### MgZnO2 (R3m): maximum zone-centre phonon frequency without LO shift against biaxial strain in the (0001) plane

Question: at which biaxial strain in the (0001) plane does the maximum zone-centre phonon frequency without LO shift of MgZnO2 (R3m) reach 530.2 cm⁻¹, within 0.8 cm⁻¹? We answer this with PBEsol calculations in GPAW 26.7.0. Only the settings -0.75, 0, +0.75 and +1.5 % are available for runs.

The first run, at −0.75 %, gives 545.8 cm⁻¹. The opening run used one end of the settings. Its value is above what we want. Only the settings on one side can help now. With +0.75 %, the result is 534.6 cm⁻¹. A straight line through the last two runs reaches the target at about +1.34 %. The nearest available setting is +1.5 %, which gives 529.7 cm⁻¹. That is close enough to 530.2 cm⁻¹. We stop after three runs.

Here is the full list of runs. The order is the order in which they were made.

```
strain (%)	max. phonon at Γ, no LO shift (cm⁻¹)
-0.75	545.8
0.75	534.6
1.5	529.7
```